The target is a lattice parameter a of 4.2548 Å, within 0.0200 Å. The candidates are 10 crystals of space group P3m1 that contain sulfur. Each run uses PET-MAD-S 1.6 in UPET 0.3.1 on one candidate.

Each candidate appears below with its known mean atomic mass.

```
candidate   mean atomic mass (u)
MgHg5Se3S3                113.36
MgZnSeS                    50.18
Cd5Hg3SeS7                 91.70
Zn2Hg3PbS6                 94.34
Pb3TeSeS                  143.37
Zn5Cd3S8                   57.54
NaLiAl2S4                  26.52
Mg4TeS3                    40.12
MgCu7Se2S6                 51.21
Mg2Zn2SeS3                 44.32
```

Among crystals of space group P3m1 that contain sulfur, a higher mean atomic mass mostly goes with a larger lattice parameter a. The search uses this to pick candidates.

A first calculation for Mg2Zn2SeS3 yields a lattice parameter a of 3.9627 Å. The result is too low. So the search turns to a higher mean atomic mass. The choice is Zn2Hg3PbS6, at 94.34 u. Its result is 4.0552 Å. The value is below the target. The next candidate should have a higher mean atomic mass. Pb3TeSeS has 143.37 u, and it gives 4.4099 Å. The last two results define a straight line. It reaches the target at a mean atomic mass of about 121.93 u. MgHg5Se3S3 is nearest among those left, at 113.36 u, and it gives 4.2610 Å. The tolerance is met. The search ends after four runs.